**AlIr (CsCl type): volume per atom controlled by share of Ir replaced by Rh**

At which share of Ir replaced by Rh does AlIr (CsCl type) attain a volume per atom of 13.64 Å³, to within 0.01 Å³? This was determined from MACE-MPA-0 calculations performed with MACE 0.3.16. Calculations are available only at the following settings: 0, 33.3, 66.7 and 100 %.

The first run, at 66.7 %, gives 13.57 Å³. The result is too low. Because one run does not reveal the trend, a further calculation at 100 % was carried out, giving 13.51 Å³. The straight line through the last two points meets the target at roughly 28 %. We therefore ran 33.3 %, the nearest available setting, and obtained 13.61 Å³. Drawing a straight line through the two most recent runs gives an estimate of about 13 %. The nearest setting available is 0 %, which yields 13.63 Å³. The tolerance is thus satisfied, and the search terminates after four runs.